The search asks which of 8 crystals that contain magnesium has a refractive index of 2.97, within 0.04. The refractive index is calculated with PBE in VASP, one candidate at a time. For each candidate, the band gap is already available from earlier calculations and is collected in the table that follows.

```
candidate           structure  band gap (eV)
SrMg2As2                P-3m1            1.3
Mg4Te3Se                 P3m1            1.9
SrMgCl4                  R-3m            3.8
BaNa2MgN2O8               P-3            4.4
MgZnSiO4                 Imma            3.0
MgZnTe2                 P-4m2            1.5
NaMgF3       cubic perovskite            5.9
Mg3ZnO4                 Pm-3m            2.1
```

For crystals that contain magnesium, earlier results show that the band gap and the refractive index mostly move in opposite directions, with a larger band gap usually meaning a lower refractive index. This pattern guided which candidates were tried. The search begins with Mg4Te3Se, and the calculation gives 2.31. The result is too low. A crystal with a smaller band gap is chosen next, namely SrMg2As2, with 1.3 eV, and the calculation gives 2.98. That result matches the target of 2.97, so this crystal is the one that was sought.